# Tuning the work function of HfTi3N2 (Amm2) by thickness of a film with (010) faces

Target: a work function of 3.751 eV for HfTi3N2 (Amm2), within 0.010 eV. Calculations with PBE in VASP search over thickness of a film with (010) faces. All crystal structures had first been relaxed with PBEsol. Available settings for runs: 3.5, 7, 10.4 and 13.9 Å, and none in between.

Starting at 7 Å gives 3.573 eV. Too low so far. With a single run the direction is unknown, so 13.9 Å is tried next: 3.558 eV. That step went the wrong way. Crossing to the other side, at 3.5 Å, gives 3.748 eV. That meets the target of 3.751 eV within tolerance. The search stops here, after three runs.

Run log, in the order the calculations were made:

| thickness (Å) | work function (eV) |
|---|---|
| 7 | 3.573 |
| 13.9 | 3.558 |
| 3.5 | 3.748 |